Finding a target ionisation energy among films with (110) faces

We search 10 films with (110) faces for an ionisation energy of 6.8 eV, within 0.1 eV, calculating one candidate at a time with r2SCAN in VASP 6.6.1.

Earlier calculations give the band gap of each candidate:

| candidate | crystal structure | film | band gap (eV) |
|---|---|---|---|
| ZrSnS4(110) | Imma | 10.3 Å | 1.4 |
| ZrSeS(110) | Imma | 5.3 Å | 1.4 |
| K2NaAlF6(110) | Fm-3m | 5.7 Å | 6.3 |
| Sc4InN5(110) | I4/mmm | 9.0 Å | 1.3 |
| MgTe(110) | zinc blende | 11.5 Å | 2.9 |
| InAgS2(110) | I-42d | 8.4 Å | 1.6 |
| SiGe(110) | zinc blende | 21.8 Å, H-capped | 1.0 |
| Cd2TeSe(110) | Pmn2_1 | 8.0 Å | 1.3 |
| BN(110) | zinc blende | 6.4 Å | 2.8 |
| BaSe(110) | rock salt | 6.9 Å | 1.4 |

Earlier results on films with (110) faces point to a trend: where the band gap is larger, the ionisation energy is mostly higher. This trend guides the choice. We begin the search with ZrSnS4(110) and obtain 6.4 eV. Since the value lies below the target, we move to a larger band gap and take InAgS2(110), at 1.6 eV. It yields 6.1 eV. Against the rule of thumb, InAgS2(110) leaves us further from the target, which shows the limits of the band gap as a guide. We need a higher value, so we choose BN(110), with a larger band gap of 2.8 eV. Its result is 6.8 eV. The result lies within the tolerance of the target, which makes this the crystal we seek.